## Searching crystals of four elements for a given elastic constant C13

Using CP2K 2026.2 with PBE, the elastic constant C13 is calculated for one of 11 crystals of four elements after another, until one comes within 3.00 GPa of 17.71 GPa.

Here are the candidates together with their volume per atom, as found in earlier calculations.

```
candidate           volume per atom (Å³)
Ba2HfNbO6 (P4/mmm)                  14.5
GaInCdSe4 (I-4)                     28.5
CdHg2Te2Se (P3m1)                   35.0
LiY3Te2S3 (P-62m)                   38.9
Zn2GePbO6 (R3)                      11.5
Al4AsPS3 (P-6m2)                    19.7
AlIn2AsP2 (I-4m2)                   25.5
TiSnPb2O6 (P4/mmm)                  13.4
AlGaCu2Se4 (P-3m1)                  23.4
KScTeS (R3m)                        27.8
ZnHgSiTe4 (I-4)                     33.8
```

Among crystals of four elements, a larger volume per atom has mostly gone with a lower elastic constant C13 in earlier results. That is a useful guide for picking the next candidate. The search starts with AlIn2AsP2, which gives 47.23 GPa. Too high. Moving to a larger volume per atom, the next choice is ZnHgSiTe4 (33.8 Å³), which yields 21.54 GPa. A linear estimate from the last two results points to a volume per atom of about 35.0 Å³. CdHg2Te2Se, at 35.0 Å³, is the nearest of those left, and its result is 24.09 GPa. This does not follow the rule of thumb: CdHg2Te2Se moves away from the target. Other factors besides the volume per atom play a part, so more candidates are tried. Since the result is above the target, a crystal with a larger volume per atom comes next. LiY3Te2S3, at 38.9 Å³, gives 17.76 GPa. That is close enough to 17.71 GPa, which makes this the crystal the search was after.